**Finding the biaxial strain in the (11-20) plane at which CdCu2Sn (P-6m2) reaches a target mean nearest-neighbour distance**

We want the biaxial strain in the (11-20) plane at which CdCu2Sn (P-6m2) has a mean nearest-neighbour distance of 2.6217 Å. A tolerance of 0.0020 Å is allowed. The runs use PET-OMat-S in UPET 0.3.1. Runs are possible only at -1.2, 0, +1.2 and +2.4 %.

First run: 0 %. Result: 2.6091 Å. We try +2.4 % next, because the value is too low and stretching a crystal usually moves its atoms apart. The run gives 2.6372 Å. The linear estimate from the last two runs is about +1.1 %. We take +1.2 %, the closest available setting. The result is 2.6231 Å. The result lies within the tolerance, so the search is over.

Below are all the runs from above. They appear in the order in which they were made.

```
strain (%)  mean nearest-neighbour distance (Å)
0                                        2.6091
2.4                                      2.6372
1.2                                      2.6231
```